### A crystal with a chosen band gap among crystals that contain barium

Which of 13 crystals that contain barium has a band gap of 1.826 eV, within 0.100 eV? We calculate the band gap for one candidate at a time, using PBEsol in Quantum ESPRESSO. The relaxation of the structures was done beforehand, with LDA. Below is the known mean atomic mass for each candidate.

| candidate | mean atomic mass (u) |
|---|---|
| Ba2SbPTe6 (Fm-3m) | 119.30 |
| BaTiO3 (P4mm) | 46.64 |
| Ba2PCl (R-3m) | 85.27 |
| BaTiO3 (Amm2) | 46.64 |
| BaTiO3 (R3m) | 46.64 |
| BaPd5 (P6/mmm) | 111.57 |
| RbBaLi2Se4 (I4mm) | 69.07 |
| BaSrHfTiO6 (Pmm2) | 54.73 |
| BaTiO3 (cubic perovskite) | 46.64 |
| BaMnSO2 (P4/mmm) | 51.27 |
| Ba6ZrSnO2 (P4/mmm) | 106.59 |
| Ba2HfPbO6 (P4/mmm) | 75.63 |
| BaZrO3 (cubic perovskite) | 55.31 |

I used a trend from earlier results for crystals that contain barium. In these, a higher mean atomic mass mostly comes with a smaller band gap.

The first candidate is Ba2HfPbO6. Its band gap comes out as 0.657 eV.

Since the result is too low, we look for a lower mean atomic mass. BaTiO3 (P4mm) has 46.64 u. Its result is 1.849 eV.

It meets the target within the tolerance. The search needed two runs to find this crystal.